Here the biaxial strain in its plane is varied until the calculated minimum direct gap of WMoS4 (single layer) lies within 0.010 eV of 1.425 eV. All runs use PBEsol+SOC in VASP. These calculations start from structures relaxed in a preceding step with PBEsol. The available settings are 0, +0.75, +1.5 and +2.25 %, and runs at any other setting are not possible.

The first run, at 0 %, gives 1.657 eV.

With the starting setting at the edge of what is available and its result above the target, the search can only proceed in one direction. It moves to +0.75 %, where the calculation returns 1.591 eV.

Following a straight line through the previous two runs, the target should lie near +2.64 %. The nearest setting that can be used is +2.25 %, and it yields 1.431 eV.

The result is within the tolerance, so the workflow accepts it and stops the search.